We want the share of B replaced by In at which BN (zinc blende) has a density of 5.250 g/cm³, to within 0.200 g/cm³. The runs use PBEsol in Quantum ESPRESSO. The available settings are 0, 25, 50, 75 and 100 %. There are no runs at any other setting.

The first run is at 75 % and gives 6.916 g/cm³.
50 % next, since the result is too high and a single run shows no direction. It gives 6.459 g/cm³.
That moved toward the target without reaching it. The next run, further on at 25 %, gives 5.297 g/cm³.
That meets the target of 5.250 g/cm³ within the tolerance, which ends the search.